We require the biaxial strain in the (111) plane that brings the minimum direct gap of AlAs (zinc blende) to 2.57 eV (tolerance 0.03 eV). Runs were made with VASP at the HSE03 level. Structural relaxation was carried out separately, with PBEsol, prior to these calculations. Calculations can only be run at the following settings: -0.8, 0, +0.8 and +1.6 %.

At 0 % the result is 2.66 eV. The result exceeds the target, but one run cannot show the trend. A second run at +1.6 % gives 2.31 eV. With the target bracketed by 0 % and +1.6 %, the next run was made at +0.8 %: 2.49 eV. Neither 0 % nor +0.8 % gives a result within tolerance, although the target of 2.57 eV lies between them and no setting sits between the two. The closer of the pair is +0.8 %, with 2.49 eV. Interpolating linearly gives an estimate of about +0.42 %.